The question is which of the 9 crystals that contain boron reaches an estimated Vickers hardness of 3.3 GPa within 0.7 GPa. Each candidate gets its own calculation with PET-OMat-S in UPET 0.3.1.

For each candidate, the formation energy is already known from earlier calculations. The values follow.

| candidate | structure | formation energy (eV/atom) |
|---|---|---|
| InBSb2 | P-4m2 | 0.373 |
| B8SbAsP6 | Amm2 | -0.221 |
| GaIn2BSb4 | R3m | 0.194 |
| GaBP2 | R3m | -0.154 |
| Al3BAs4 | P-43m | -0.241 |
| GaInBAs3 | Imm2 | 0.029 |
| B3P2N | Imm2 | -0.381 |
| AlIn4BAs5P | Cm | -0.106 |
| Ga3BP4 | P-43m | -0.285 |

The candidates are crystals that contain boron. In earlier results for such crystals, a higher formation energy mostly went with a lower estimated Vickers hardness. This rule guides the search. First comes GaInBAs3, with an estimated Vickers hardness of 5.8 GPa. This is above the target. A candidate with a higher formation energy is needed, and GaIn2BSb4 (0.194 eV/atom) is chosen. It gives 3.1 GPa. This crystal matches the target. The search ends after two runs.